## Finding the pressure that gives NaF (rock salt) a chosen band gap

We want the band gap of NaF (rock salt) to come to 7.08 eV, within 0.04 eV, and ask which pressure achieves this. The answer comes from LDA calculations in GPAW 26.7.0. The choice is restricted to 0, 3, 6 and 9 GPa, since these are the only settings at which a run can be made.

Our first calculation is made at 0 GPa. It gives 6.41 eV. An extreme setting was used first, and it produced a value below what we want. The search can only go one way from there. The next run, with 6 GPa, gives 6.90 eV. By a straight-line estimate from the two latest runs, we need about 8.2 GPa. The closest setting is 9 GPa, which gives 7.11 eV. This result lies within the tolerance, which completes the search.

To keep track of the procedure, the table below shows every run in turn, from the first to the last.

| pressure (GPa) | band gap (eV) |
|---|---|
| 0 | 6.41 |
| 6 | 6.90 |
| 9 | 7.11 |